Calculations with LDA in GPAW 26.7.0 are used to search 11 crystals that contain scandium. The target is a density of 2.06 g/cm³, with a tolerance of 0.10 g/cm³. One candidate is calculated at a time.

We already know the mean atomic mass of all candidates. It is listed below.

| candidate | mean atomic mass (u) |
|---|---|
| Sc4Co7Ge6 (Im-3m) | 60.5 |
| LiSc (P4/mmm) | 25.9 |
| ScS (rock salt) | 38.5 |
| ScN (WC type) | 29.5 |
| ScInN2 (R-3m) | 46.9 |
| ScNbSe4 (P-6m2) | 75.6 |
| Sc3AlIn2N6 (C2/m) | 39.6 |
| LaSc2BiO6 (P-3m1) | 53.4 |
| ScGa3N4 (Cm) | 38.8 |
| ScInSeO2 (P2/m) | 54.1 |
| ScAl3 (Cu3Au type) | 31.5 |

Earlier results for crystals that contain scandium show a pattern. Those with a higher mean atomic mass mostly have a higher density. This guides the choice of candidates.

We begin with ScS. The result is 3.86 g/cm³. The result lies above the target. We therefore turn to a crystal with a lower mean atomic mass: LiSc, at 25.9 u. Its value is 2.13 g/cm³. The search is complete after two runs. This is the crystal sought.